Our question concerns Ti2VCrC4 (C2/m): for which biaxial strain in the (100) plane is its density equal to 5.551 g/cm³, within a tolerance of 0.010 g/cm³? We answer it by calculation, using VASP with r2SCAN. Only the settings -1.6, -0.8, 0, +0.8 and +1.6 % are available for the calculations.

A first calculation is made at 0 %. The result is 5.488 g/cm³. Our result is too low, and we use what is known to decide the next step. As stretching a crystal usually lowers its density, the appropriate setting is −0.8 %. With it we obtain 5.552 g/cm³.

This completes the search: −0.8 % gives 5.552 g/cm³, which meets the target. It took two runs in all. Interpolation between the runs places the exact value of 5.551 g/cm³ at about −0.788 %.